## Target band gap within crystals that contain nitrogen

Task: among 10 crystals that contain nitrogen, find one with a band gap of 0.54 eV to within 0.07 eV. Candidates are calculated one after another with revTPSS in VASP. Before these calculations, all structures had been relaxed with PBEsol.

Here is the mean atomic mass for every candidate, known before the search:

| candidate | mean atomic mass (u) |
|---|---|
| AlGa2P2N (I-4m2) | 40.4 |
| GaIn2B3N6 (Cm) | 34.7 |
| Zr2NO (R-3m) | 53.1 |
| ZrTiN2 (R-3m) | 41.8 |
| Y2Sc2InN5 (Immm) | 45.3 |
| YAl4N5 (C2/m) | 26.7 |
| Ga2InN3 (Cmc2_1) | 49.4 |
| Hf2TiN3 (C2/m) | 74.5 |
| Li6Br3N (Fm-3m) | 29.5 |
| Y2ScAlGa4N8 (P3m1) | 40.0 |

Among crystals that contain nitrogen, a higher mean atomic mass mostly goes with a smaller band gap in earlier results. We use that to guide the choice.

Starting with Zr2NO: 0.00 eV. Below target. Next is Y2Sc2InN5, with a lower mean atomic mass (45.3 u). Result: 0.54 eV. That matches 0.54 eV within the tolerance, so this is our crystal.